Screening crystals of space group F222 for a target density

Among 12 crystals of space group F222, the aim is a density of 6.1 g/cm³ within 0.1 g/cm³. Candidates are calculated one after another with PBE in the unnamed plane-wave code. Below, each candidate appears with its known mean atomic mass.

```
candidate   mean atomic mass (u)
Pd2Si3Ge                      62
TiVSi2Ge2                     50
TaNbSi4                       64
Ga2Si3Ge                      49
TiNbSi2Ge2                    57
Ta2Si3Ge                      86
Si3GeSn2                      66
ZrTiSi4                       42
ZrTiSi2Ge2                    57
Si3GePb2                      95
HfTiSi2Ge2                    71
TiTaSi2Ge2                    72
```

Among crystals of space group F222, a higher mean atomic mass has mostly gone with a higher density in earlier results, and the search uses this as a guide. A first calculation, for ZrTiSi4, yields a density of 4.5 g/cm³. This is too low, so a crystal with a higher mean atomic mass comes next: Pd2Si3Ge, whose mean atomic mass is 62 u. It gives 6.5 g/cm³. Since the result is too high, the next candidate has a lower mean atomic mass. TiNbSi2Ge2, with 57 u, gives 6.2 g/cm³. With this crystal found, the search is complete after three runs.